**Finding the biaxial strain in the (0001) plane that gives Cd4SeS3 (P3m1) a target density**

Search for Cd4SeS3 (P3m1): at what biaxial strain in the (0001) plane is the density equal to 4.886 g/cm³, within 0.004 g/cm³? Each run is a PBE calculation in VASP. Runs are available only at -1.5, -1, -0.5 and 0 %.

Run 1 at -1 % gives 4.858 g/cm³. The value so far is too low. Since stretching a crystal usually lowers its density, the next setting is -1.5 %. It gives 4.887 g/cm³. This meets the target. At -1.5 % the value is 4.887 g/cm³. The search took two runs. By interpolation between runs, the setting for exactly 4.886 g/cm³ is about -1.483 %.